## A target band gap among crystals that contain sodium

We look for a crystal among 11 crystals that contain sodium whose band gap is 1.65 eV, to within 0.20 eV. Candidates are calculated one by one with HSE06@PBE in GPAW. The structures used here are not relaxed with the same method. They were relaxed earlier with PBE.

The table below gives the mean atomic mass of every candidate, which is known beforehand.

<table>
<tr><th>candidate</th><th>structure</th><th>mean atomic mass (u)</th></tr>
<tr><td>NaNbO3</td><td>cubic perovskite</td><td>32.78</td></tr>
<tr><td>NaBiF4</td><td>R-3m</td><td>51.33</td></tr>
<tr><td>Na2ZnO2</td><td>Ibam</td><td>28.67</td></tr>
<tr><td>Na2MoO4</td><td>spinel</td><td>29.42</td></tr>
<tr><td>NaAlH4</td><td>I-4m2</td><td>9.00</td></tr>
<tr><td>Na8TeSeO10</td><td>P1</td><td>27.52</td></tr>
<tr><td>Na2AuP</td><td>Cmcm</td><td>68.48</td></tr>
<tr><td>Na4MgTe2BrCl</td><td>I4mm</td><td>54.09</td></tr>
<tr><td>NaPd2O3</td><td>R-3m</td><td>47.30</td></tr>
<tr><td>NaAlGaAgO4</td><td>P-3m1</td><td>36.45</td></tr>
<tr><td>NaLi3H8Cl4O4</td><td>C2/m</td><td>12.88</td></tr>
</table>

We rely on a trend seen in earlier results for crystals that contain sodium. Those with a higher mean atomic mass mostly have a smaller band gap.

The search begins with Na2AuP, and the result is 0.81 eV. The value lies below the target. The next candidate, Na4MgTe2BrCl, has a lower mean atomic mass of 54.09 u and yields 1.30 eV. Drawing a straight line through the last two results, we expect the target near a mean atomic mass of 43.81 u. NaPd2O3, with 47.30 u, is the nearest remaining candidate and gives 1.44 eV. The last two results, joined by a straight line, suggest a mean atomic mass of about 37.11 u. Among those left, NaAlGaAgO4 (36.45 u) is closest. The result is 1.61 eV. So this is the crystal that was looked for, and no further candidates need to be checked.